Using GPAW with PBE0@PBE, I looked for the number of layers at which the electron affinity of PbSe (Cmcm) came to 2.665 eV, allowing a deviation of 0.030 eV. I used structures that had been relaxed beforehand with rev-vdW-DF2. I was limited to runs at 1, 2, 3 and 4 layers, so no intermediate settings were tried.

Starting at 2 layers, I got 2.946 eV. The value was above the target, but a single run gave no direction, so I tried 1 layer as well. That gave 2.645 eV. That was within the tolerance of the target, so the search stopped there.